# TiTaVSi6 (P2): biaxial strain in the (100) plane for a specified mean nearest-neighbour distance

The biaxial strain in the (100) plane that brings the mean nearest-neighbour distance of TiTaVSi6 (P2) to 2.5483 Å ± 0.0030 Å is sought, using PET-MAD-S 1.6 in UPET. Calculations can be set up at -1, 0, +1 and +2 % and at no other settings.

The first run, at 0 %, gives 2.5078 Å. The value is too low. Since stretching a crystal usually moves its atoms apart, the next run uses +1 %, which gives 2.5286 Å. A straight-line estimate gives about +1.9 %. The nearest setting, +2 %, yields 2.5497 Å. The target is met within the tolerance, which ends the search.